Here the task is to find which biaxial strain in the (100) plane gives IrRu3 (Imm2) a Fermi velocity of 6.21 ×10⁵ m/s, within 0.02 ×10⁵ m/s, and LDA calculations in FLEUR do the work. The crystal structures were relaxed beforehand with PBEsol, and these calculations start from those structures. Now, runs can be done at -1.6, -0.8, 0, +0.8 and +1.6 %, but not at any other setting.

Beginning at 0 %, the result is 6.11 ×10⁵ m/s. We're too low, and we need a second point to see the trend, so we run at +1.6 %. The result is 5.85 ×10⁵ m/s. Following a straight line through the last two results lands us near -0.62 %. Running at the closest setting, -0.8 %, we get 6.21 ×10⁵ m/s. That is close enough, and with three runs made the search is finished.